PBEsol calculations in VASP, one candidate at a time, are used to find which of 12 crystals of space group R3 reaches an effective hole mass of 0.427 mₑ within 0.100 mₑ.

From earlier calculations, the candidates have the following band gaps:

```
candidate    band gap (eV)
GeSb2O6              1.302
Si2SnPbS6            1.090
Ga2InP3              0.909
LuGa4In3O12          1.869
ScGa2InS6            1.215
Ga2InN3              0.820
La5AlO9              3.874
ZnCd5Se4S2           0.777
Co4SbAs3S4           0.642
Hf2ZnHgO6            1.652
AlIn2N3              0.619
MgCdGePbO6           0.574
```

For crystals of space group R3, earlier results link a larger band gap mostly to a larger effective hole mass. This guides the selection.

The first candidate, Ga2InP3, gives 0.221 mₑ. Too low. A larger band gap is needed, so ScGa2InS6 (band gap 1.215 eV) is calculated, giving 0.847 mₑ. A linear estimate places the target near a band gap of 1.010 eV. The closest remaining candidate, Si2SnPbS6 at 1.090 eV, yields 0.511 mₑ. This is the crystal sought, found after three runs.